# Screening films that contain palladium for a target density of states near the Fermi level

Using r2SCAN in the unnamed code, candidates from 12 films that contain palladium are calculated one after another to find a density of states near the Fermi level of 0.317 states/eV per atom, within 0.010 states/eV per atom. For each candidate, the mean nearest-neighbour distance is already known from earlier calculations:

| candidate | crystal structure | film | mean nearest-neighbour distance (Å) |
|---|---|---|---|
| Pd2SiGe(010) | Pmc2_1 | 12.3 Å | 2.4412 |
| TiPdSi2(010) | Pmc2_1 | 9.5 Å | 2.4189 |
| InPd2Sb(100) | – | 8 Å, In at the surface | 2.6859 |
| CoNi2PdSi6Ge2(11-20) | – | 8 Å, Pd at the surface | 2.3432 |
| Ti2Pd(101) | I4/mmm | 5.9 Å | 2.6783 |
| Ni3PdSi4(001) | – | 11 Å, Pd at the surface | 2.2767 |
| Pd3P(010) | Pnma | 11.1 Å | 2.3106 |
| Co3Pd2PtSeO5(100) | – | 13 Å, Se at the surface | 1.9384 |
| PdSi(010) | Pnma | 13.8 Å | 2.4069 |
| NiPdSi2(010) | Pmc2_1 | 5.9 Å | 2.3282 |
| Ba2PdO3(100) | – | 10 Å, Ba at the surface | 2.2028 |
| AlPd4Si3(001) | – | 12 Å, Al at the surface | 2.4243 |

For films that contain palladium, earlier results point to a link: a larger mean nearest-neighbour distance usually comes with a higher density of states near the Fermi level. The search uses this as a guide. The first candidate is InPd2Sb(100), with a density of states near the Fermi level of 0.422 states/eV per atom. With the result too high, Ti2Pd(101) is chosen for its smaller mean nearest-neighbour distance of 2.6783 Å. It yields 1.203 states/eV per atom. Against the rule of thumb, Ti2Pd(101) takes the result further from the target. The mean nearest-neighbour distance alone does not decide, and the search goes on. Since the result is above the target, the next candidate has a smaller mean nearest-neighbour distance. The choice is Co3Pd2PtSeO5(100) (1.9384 Å), which gives 0.224 states/eV per atom. This is too low, so a crystal with a larger mean nearest-neighbour distance is next: Ba2PdO3(100), with 2.2028 Å. It gives 0.252 states/eV per atom. Too low. Next comes Ni3PdSi4(001), whose mean nearest-neighbour distance is larger, at 2.2767 Å, and its result is 0.297 states/eV per atom. From a linear estimate through the last two results, the target lies near a mean nearest-neighbour distance of 2.3095 Å. The closest remaining candidate is Pd3P(010), at 2.3106 Å, which gives 0.313 states/eV per atom. That value lies close enough to 0.317 states/eV per atom, and this crystal ends the search after six runs.